This report follows a search among 11 crystals of two elements. The target is a minimum optical phonon frequency of 109.50 cm⁻¹ within 10.00 cm⁻¹, and we calculate each candidate with BLYP in VASP.

Earlier calculations give the mean nearest-neighbour distance for each candidate, as the table lists.

```
candidate	structure	mean nearest-neighbour distance (Å)
AlP	wurtzite	2.41
SiC	Pmma	1.78
BP	wurtzite	1.98
MgB2	P6/mmm	2.02
AlSb	wurtzite	2.74
GaP	wurtzite	2.42
Li2O	antifluorite	2.01
AlN	wurtzite	1.91
MnB2	P6/mmm	1.92
TaB2	P6/mmm	2.02
InP	wurtzite	2.63
```

The choice follows a trend from earlier results for crystals of two elements: where the mean nearest-neighbour distance is larger, the minimum optical phonon frequency is mostly lower.

1. The search begins with Li2O. Its minimum optical phonon frequency is 413.14 cm⁻¹.
2. We are above the target and move to a larger mean nearest-neighbour distance: AlSb, at 2.74 Å, yields 53.21 cm⁻¹.
3. By linear estimate from the last two results, the target lies near a mean nearest-neighbour distance of 2.63 Å. The closest remaining candidate, InP at 2.63 Å, gives 54.14 cm⁻¹.
4. The last value lies below the target, so the next candidate needs a smaller mean nearest-neighbour distance. We choose GaP (2.42 Å), which gives 82.57 cm⁻¹.
5. To bring the value up, we take AlP, a crystal with a smaller mean nearest-neighbour distance of 2.41 Å. The result is 116.48 cm⁻¹.

The search ends with AlP, which gives 116.48 cm⁻¹ and meets the target.